I searched for the biaxial strain in the (10-10) plane that gave InSe (R3m) an in-plane stress of 0.6 GPa within 0.1 GPa, calculating each setting with MACE-MPA-0+D3(BJ) in MACE 0.3.16. Runs were possible at -2.4, -1.2, +1.2 and +2.4 % and at no other settings.

I started at -2.4 %, which gave -1.4 GPa. The result so far was too low, and more stretching needs more tensile stress. That pointed to +1.2 % as the next setting, which gave 0.6 GPa. That was within the tolerance of the target, so the search stopped there.